Which strain along [100] under uniaxial stress gives BeO (P4_2/mnm) a maximum zone-centre phonon frequency without LO shift of 962.8 cm⁻¹, within 0.5 cm⁻¹? This is found by calculation, with PBEsol in Quantum ESPRESSO. Calculations are limited to 0, +1.5, +3 and +4.5 %.

The search begins at 0 %, which gives 973.2 cm⁻¹. Since the first run sat at the edge of the available settings and its value was too high, the remaining settings all lie on one side. Of these, +3 % is tried next and gives 966.3 cm⁻¹.

On a linear estimate the target lies at about +4.5 %. The nearest setting that can be used is +4.5 %. It gives 962.7 cm⁻¹. The result is within the tolerance. The search is complete after three runs.